Question: which of 11 crystals of two elements has a volume per atom of 11.31 Å³, within 0.70 Å³? The volume per atom is calculated with PBEsol in the unnamed code, one candidate at a time. Below, the mean atomic mass of each candidate, known in advance.

<table>
<tr><th>candidate</th><th>mean atomic mass (u)</th></tr>
<tr><td>AlCu (rock salt)</td><td>45.26</td></tr>
<tr><td>PbS (P6_3mc)</td><td>119.63</td></tr>
<tr><td>TiO (NiAs type)</td><td>31.93</td></tr>
<tr><td>MoP (P-6m2)</td><td>63.46</td></tr>
<tr><td>YRh (CsCl type)</td><td>95.91</td></tr>
<tr><td>SiC (R3m)</td><td>20.05</td></tr>
<tr><td>AlNi (Cmmm)</td><td>42.84</td></tr>
<tr><td>SrSi (Cmcm)</td><td>57.85</td></tr>
<tr><td>CoSn3 (Cu3Au type)</td><td>103.77</td></tr>
<tr><td>SnBr2 (fluorite)</td><td>92.84</td></tr>
<tr><td>NbO2 (rutile)</td><td>41.63</td></tr>
</table>

The choice is guided by earlier results for crystals of two elements: a higher mean atomic mass has mostly come with a larger volume per atom.

The first candidate, PbS, gives 26.26 Å³. The result is too high. Next comes SrSi, whose mean atomic mass is lower (57.85 u). It gives 26.75 Å³. Against the rule of thumb, SrSi lands further from the target. The mean atomic mass alone does not decide the result, and the search continues. To come down, the next choice is SiC, whose mean atomic mass of 20.05 u is lower. It gives 10.34 Å³. Linear estimate: a mean atomic mass of about 22.28 u. Nearest remaining candidate TiO (31.93 u), result 9.39 Å³. TiO breaks the rule of thumb and moves away from the target. Since mean atomic mass is not all that counts, the search goes on. To go up, the next choice is AlNi, whose mean atomic mass of 42.84 u is higher. It gives 11.72 Å³. This crystal is the one the search was looking for.